Among 10 crystals of space group P-6m2, which reaches a density of 8.86 g/cm³ to within 0.20 g/cm³? VASP calculations with PBEsol, one candidate at a time, will tell. Already available for every candidate is its mean atomic mass:

```
candidate    mean atomic mass (u)
Fe12SnPbBi2                  88.4
Co2GeP                       55.4
ZnCo3NiCu3                   61.4
Ag6CS                        86.4
EuAl9CoPd                    46.7
InCuAg                       95.4
Al3Rh                        46.0
KCdCO3F                      32.9
In2CuGeO6                    46.2
SiGeO4                       27.5
```

Among crystals of space group P-6m2, a higher mean atomic mass has mostly gone with a higher density in earlier results, and the search uses this.

We start with SiGeO4 and obtain 2.41 g/cm³. The result is below the target. We move to a higher mean atomic mass and take Ag6CS (86.4 u), which gives 8.83 g/cm³. The target is met by Ag6CS, at 8.83 g/cm³, found after two runs.